### Finding the biaxial strain in the (001) plane that gives MgZnO2 (P-4m2) a set volume per atom

The volume per atom of MgZnO2 (P-4m2) depends on the biaxial strain in the (001) plane. We look for the setting that gives 12.34 Å³, within 0.01 Å³. Each run uses PBE in VASP 6.6.1. We restrict the search to the settings we can compute, which are -1.5, -0.75, 0, +0.75 and +1.5 %.

The search starts at 0 %, with a result of 12.27 Å³.

Here stretching a crystal usually gives it more volume. Our result is too low, so +1.5 % is the sensible next step. It yields 12.34 Å³. This meets the target of 12.34 Å³. The search ends.